# Tuning the maximum zone-centre phonon frequency without LO shift of SiC (Amm2) by biaxial strain in the (001) plane

We search for the biaxial strain in the (001) plane that brings the maximum zone-centre phonon frequency without LO shift of SiC (Amm2) to 863.79 cm⁻¹. The tolerance is 2.00 cm⁻¹. All runs use PBEsol in GPAW. We can run at 0, +1, +2 and +3 %. No other settings are possible.

We start at 0 %. The result is 889.73 cm⁻¹. The first run sat at the edge of the available settings. Its value came out too high. All remaining candidates lie on one side, and +1 % is next. It yields 876.42 cm⁻¹. A straight line through the two latest points suggests +1.9 %. Running at +2 %, as close as the settings allow, gives 863.34 cm⁻¹. The tolerance is met, so the search ends. It took three runs in total.